Using PBEsol in VASP 6.6.1, we look for the biaxial strain in the (010) plane at which Ga3In2As3P2 (Cm) has a volume per atom of 24.133 Å³, give or take 0.030 Å³. Only the settings 0, +0.5, +1 and +1.5 % can be used for runs.

At 0 %, the first calculation gives 23.640 Å³. So far the result is too low, and stretching a crystal usually gives it more volume. The search therefore moves to +1 %, on the side that corrects this, and obtains 23.972 Å³.

A straight line through the last two runs reaches the target at about +1.48 %. The nearest setting available is +1.5 %, which gives 24.142 Å³. With that, the target is reached within the tolerance and the workflow stops.

The table below lists every run described above, in the order in which it was made.

| strain (%) | volume per atom (Å³) |
|---|---|
| 0 | 23.640 |
| 1 | 23.972 |
| 1.5 | 24.142 |